# Finding a target minimum direct gap among crystals of space group Cmc2_1

Among 10 crystals of space group Cmc2_1, we look for one whose minimum direct gap is 4.535 eV, to within 0.200 eV. Each candidate is calculated separately with r2SCAN, using GPAW.

The table below lists the mean atomic mass of each candidate, which is already known.

```
candidate,mean atomic mass (u)
Mg2PbSe2S,74
MgZnCdO3,42
Hf3N2O3,76
Al4CO4,20
BaSrZnP2,70
Si2N2O,20
Ba2YInSe5,97
ZrGeTe4,112
Mg2CdSe2S,59
HfGeTe4,127
```

To choose among the candidates, we use a trend seen in earlier results for crystals of space group Cmc2_1: those with a higher mean atomic mass mostly show a smaller minimum direct gap. We begin with BaSrZnP2, which gives 1.083 eV. Since the value is too low, the next candidate should have a lower mean atomic mass. We take Al4CO4, with 20 u, which gives 4.524 eV. That matches the target of 4.535 eV, so this is the crystal we wanted, and the search is complete after two runs.